# Finding the biaxial strain in the (11-20) plane that gives MgGeO3 (R32) a chosen in-plane stress

This search looks for the biaxial strain in the (11-20) plane at which the in-plane stress of MgGeO3 (R32) equals -2.9 GPa, to within 0.6 GPa. All runs are done with rigid-ion Morse in LAMMPS. Runs can only be done at -1.6, -0.8, +0.8 and +1.6 %.

At +1.6 %, the first value is 5.6 GPa.

So far the result is too high. It is known that more stretching needs more tensile stress. This points to -0.8 % as the next setting, which gives -3.2 GPa.

That meets the target within the tolerance, so the search finishes with two runs.

If one interpolates between the runs, exactly -2.9 GPa falls at about -0.718 %.